At which biaxial strain in the (0001) plane does the mean nearest-neighbour distance of Al2SeS (R3m) come to 2.406 Å, within 0.002 Å? This is determined with PBE+D3(BJ) in VASP 6.6.1. No settings other than -1.2, 0, +1.2 and +2.4 % were considered in the runs.

A first run at −1.2 % gives 2.370 Å. So far the value is too low. 0 % is tried next, since stretching a crystal usually moves its atoms apart. It gives 2.382 Å.

Linear estimation from the last two results gives about +2.4 %. At +2.4 %, the nearest setting available, 2.407 Å is obtained. With this, the tolerance is satisfied. In total, three runs were made.